For LuSi2 (P6/mmm), we look for the biaxial strain in the (0001) plane that brings the minimum optical phonon frequency to 140.3 cm⁻¹, within 0.6 cm⁻¹. The runs are done with MACE-MPA-0 in MACE 0.3.16. Runs can only be done at 0, +0.5, +1 and +1.5 %. Nothing in between is available.

We start at 0 % and obtain 135.5 cm⁻¹. Run 1 was at an end of the available range. The value was too low. The search continues on the one remaining side. Setting +1 % gives 143.6 cm⁻¹. A straight line through the last two runs reaches the target at about +0.59 %. The nearest available setting is +0.5 %, which gives 139.9 cm⁻¹. This lies within the tolerance, and the search ends.